# As2P5I3 (Cm): pressure required for a target density

The density of As2P5I3 (Cm) is to be brought to 5.218 g/cm³ (tolerance 0.060 g/cm³) by varying the pressure. Each run uses PBE+D3(BJ) in VASP. Only the following settings are open for runs: 0, 2, 4, 6 and 8 GPa.

Run 1, at 0 GPa, gives 4.383 g/cm³.

Current value: too low. Since pressure raises the density, the next setting is 2 GPa. Result: 4.877 g/cm³.

Straight-line estimate: 3.4 GPa. Next run at the nearest available setting, 4 GPa. Result 5.186 g/cm³.

That meets the target 5.218 g/cm³ within tolerance. Search stopped after three runs.